Which biaxial strain in the (10-10) plane gives AlInSbP (P3m1) the volume per atom we want

Goal: find the biaxial strain in the (10-10) plane at which the volume per atom of AlInSbP (P3m1) is 28.64 Å³, give or take 0.05 Å³. The calculations are done with PBE in VASP. The available settings are -1, 0, +1 and +2 %, and no others can be run.

The first run, at 0 %, gives 27.95 Å³.
So far the result is too low. The physics helps here: stretching a crystal usually gives it more volume. Following that, we go to +2 %, which gives 28.66 Å³.
That lands within the tolerance, so we are done after two runs.